We look for the biaxial strain in the (010) plane at which ZrHf3 (Pmm2) has a maximum zone-centre phonon frequency without LO shift of 161.8 cm⁻¹. A deviation of up to 0.9 cm⁻¹ is accepted. Each run is a PBEsol calculation with the unnamed plane-wave code. Runs are only possible at -2.4, -1.2, 0, +1.2 and +2.4 %.

Run 1 is at 0 % and gives 166.4 cm⁻¹.

The value is above the target. To find the direction, a second run is made at +1.2 %. The result is 161.7 cm⁻¹. That is close enough to 161.8 cm⁻¹. We stop after two runs.